At which pressure does the lattice parameter a of CaO (rock salt) reach 4.60 Å, within 0.01 Å? To answer this I ran calculations with PBE+D3 in SIESTA 5.4.2. As it stands, we can compute results at 0, 5, 10, 15 and 20 GPa and at no other settings.

At 0 GPa, the first calculation gave 4.80 Å.
With the result too high, I relied on the fact that pressure usually shortens the lattice parameters. That points towards 10 GPa, which gave 4.69 Å.
On a straight line through the two latest runs, the target falls at about 18.2 GPa. The run at 20 GPa, the closest available, gave 4.60 Å.
With this result the target is met within the tolerance, after three runs.